## Selecting a crystal by minimum direct gap from crystals that contain zinc

Which of 10 crystals that contain zinc comes to a minimum direct gap of 1.57 eV, within 0.08 eV? Calculations with SCAN in GPAW 26.7.0, made one candidate at a time, answer this. Before these calculations, I relaxed the crystal structures with r2SCAN.

For all candidates the mean atomic mass is known beforehand, as shown here.

```
candidate   structure  mean atomic mass (u)
ZnO2             Pa-3                 32.46
ZnCdSn2O6          R3                 51.12
Sc3Zn2InO8       R-3m                 36.32
Zn2Al3GaO8         Cm                 29.24
HfZnCu2Se4      I-42m                 85.86
ZnAlNO         Pmc2_1                 30.59
ZnO          wurtzite                 40.69
ZnCd3SeS3          Pm                 72.22
ZnPbS2          P-4m2                 84.17
Zn3BeS4          P3m1                 41.67
```

Earlier results for crystals that contain zinc show that those with a higher mean atomic mass mostly have a smaller minimum direct gap, and I used this to guide the choice. A first calculation for ZnCdSn2O6 gave 1.93 eV. This is too high, so I turned to a crystal with a higher mean atomic mass: ZnCd3SeS3, whose mean atomic mass is 72.22 u. It gave 1.54 eV. With this result inside the tolerance, this crystal is the one sought, found after two runs.